Which of 11 crystals of four elements has a maximum zone-centre phonon frequency without LO shift of 212.57 cm⁻¹, within 20.00 cm⁻¹? We calculate the maximum zone-centre phonon frequency without LO shift one candidate at a time with MACE-MPA-0 in MACE 0.3.16. For each candidate, the mean atomic mass is known in advance:

| candidate | structure | mean atomic mass (u) |
|---|---|---|
| Na2MgSiO4 | C222_1 | 20.3 |
| Sc2ZrPbO6 | I-42m | 48.4 |
| Ga3In3Sb2As4 | Pm | 91.4 |
| Ba2AlOsO6 | Fm-3m | 58.8 |
| HgSnPb4Te6 | P-3m1 | 159.5 |
| HfGeSn2O8 | Cmm2 | 51.4 |
| NiCuPtMo9 | P4mm | 98.4 |
| TiNi2PdGe4 | Pm | 70.3 |
| MgTi2PbO6 | I4mm | 42.3 |
| Al5Co2PtRu2 | P4mm | 65.0 |
| YScIn2N4 | R3m | 52.4 |

Among crystals of four elements, a higher mean atomic mass has mostly gone with a lower maximum zone-centre phonon frequency without LO shift in earlier results, and this guides which candidate we try. The first candidate is TiNi2PdGe4, with a maximum zone-centre phonon frequency without LO shift of 258.55 cm⁻¹. That result is too high, so a crystal with a higher mean atomic mass comes next: Ga3In3Sb2As4, whose mean atomic mass is 91.4 u. It gives 231.50 cm⁻¹. That matches the target within the tolerance. This crystal is the one we were looking for.